## Finding the right work function among films that contain manganese

Which of 12 films that contain manganese had a work function of 5.289 eV, within 0.050 eV? The work function was calculated for one candidate at a time with LDA in the unnamed code. The table below shows the mean nearest-neighbour distance for every candidate, taken from earlier calculations.

```
candidate        crystal structure                    film  mean nearest-neighbour distance (Å)
Mg3Mn3Ir2(0001)                  –  8 Å, Mg at the surface                                 2.41
Mn3Al3Ir2(0001)                  –  8 Å, Al at the surface                                 2.44
CaMn2AsP(11-20)               P3m1                   7.5 Å                                 2.34
Mn3Ir(0001)                      –  8 Å, Mn at the surface                                 2.33
MnZnS2(110)                 P4/mmm                   9.8 Å                                 2.40
MnRhP4(110)                   P2/m                   9.7 Å                                 2.21
MnZn3Sn2S6(110)                  –  7 Å, Sn at the surface                                 2.47
MnO2(100)                     Pnma                  13.6 Å                                 1.83
MnMoO4(001)                   P2/c                   4.7 Å                                 1.84
MnNiS2(10-10)                 R-3m                   4.8 Å                                 2.14
NbMnGe(10-10)                P-62m                  11.0 Å                                 2.45
MnMoN2(11-20)             P6_3/mmc                   4.2 Å                                 1.93
```

This rule held for films that contain manganese in earlier results: those with a larger mean nearest-neighbour distance mostly had a smaller work function. It shaped the order of the search. First came MnZnS2(110), and its work function turned out to be 4.335 eV. That was too low, so the next candidate had a smaller mean nearest-neighbour distance: MnNiS2(10-10), with 2.14 Å. It gave 5.401 eV. Fitting a straight line to the two latest results gave a mean nearest-neighbour distance of about 2.17 Å. The nearest remaining candidate, MnRhP4(110) with 2.21 Å, yielded 5.269 eV. The match was close enough to 5.289 eV, and the search among the crystals ended with this one.